## Picking out one of the crystals of space group P-4m2 by its volume per atom

We're looking among 10 crystals of space group P-4m2 for one with a volume per atom of 9.677 Å³, to within 0.500 Å³. We work through them one by one, using PBEsol in VASP. For guidance, this is the known mean atomic mass of each candidate:

```
candidate    mean atomic mass (u)
Na2ZnFeAs2                   52.8
YInN2                        57.9
HfSiGe2                      88.0
KYCdN2                       53.7
Hf2TiNbO8                    52.1
MgMn3Se4                     63.1
MgBeSe2                      47.8
Li12CrMoN8                   15.6
Na3Zr3In2C2                  59.6
Ca3Zr3In2N2                  65.2
```

So to pick the next candidate, we lean on what earlier results show for crystals of space group P-4m2: those with a higher mean atomic mass mostly have a larger volume per atom. First up is MgMn3Se4: 23.843 Å³. Since the result is above the target, we pick Li12CrMoN8 with its lower mean atomic mass of 15.6 u. That gives 9.363 Å³. So the search stops here: this crystal is the one, found after two runs.